### Finding the biaxial strain in the (001) plane that gives TiTl2AgF6 (Fm-3m) a set density

We want to find the biaxial strain in the (001) plane at which the density of TiTl2AgF6 (Fm-3m) reaches 6.272 g/cm³, within 0.004 g/cm³. We answer this with calculations using PET-OMat-S in UPET. Only the following settings are possible for the runs: 0, +0.5, +1 and +1.5 %.

We begin with a run at 0 %. It gives 6.362 g/cm³.

It is known that stretching a crystal usually lowers its density. The current value is too high, so the next setting was +0.5 %. This run gave 6.335 g/cm³.

A straight line through the last two runs reaches the target at about +1.67 %. The nearest setting we can use is +1.5 %. It gives 6.273 g/cm³.

This is within the tolerance, and the search is finished.